The question was at which share of Zr replaced by Hf the mean nearest-neighbour distance of ZrSiS (P4/nmm) reached 2.6084 Å, within 0.0005 Å. We answered it with PBE calculations in the unnamed code. Runs were possible only at 0, 25, 50, 75 and 100 %.

A first run at 100 % came out at 2.6010 Å.

The first run had used the setting at one end of the range. Its result was too low. Only settings on one side were left. The next was 50 %. It gave 2.6054 Å.

Fitting a straight line to the last two points gave about 16 %. At 25 %, the nearest available setting, the value was 2.6087 Å.

This was within the tolerance. The search stopped.